# Search over biaxial strain in the (0001) plane for a target density of ZrSiC2 (R3m)

This section determines the biaxial strain in the (0001) plane for which ZrSiC2 (R3m) has a density of 4.293 g/cm³, with a tolerance of 0.010 g/cm³. The calculations were done with VASP at the PBEsol level. Calculations are available only at the following settings: 0, +1.2, +2.4 and +3.6 %.

At 0 %, the calculated value is 4.521 g/cm³. The last value is too high. Because stretching a crystal usually lowers its density, the search moves to +1.2 %. The result there is 4.443 g/cm³. A linear estimate from the last two points puts the target near +3.5 %. The run at +3.6 %, the closest available setting, gives 4.297 g/cm³. The result is within the tolerance, so no further runs are needed. Total: three runs.